## Locating the biaxial strain in the (010) plane at which Si2GeN4 (Pm) attains a given band gap

For Si2GeN4 (Pm), the question is which biaxial strain in the (010) plane brings the band gap to 5.655 eV, within 0.010 eV. This is answered by calculations with GLLB-SC in GPAW. Prior to these calculations, the structures were relaxed with PBE. Runs are limited to -2.25, -1.5, -0.75 and 0 %, and no intermediate settings are available.

Starting at 0 %, we obtain 5.454 eV. A value that is too low at the outermost setting leaves only one direction for the search. The next run therefore used -0.75 %, and the value obtained was 5.574 eV. A linear estimate from the last two results places the target near -1.26 %. We therefore run at -1.5 %, the closest available setting, and obtain 5.657 eV. The target value is thus reached within the tolerance, and the search ends at this point.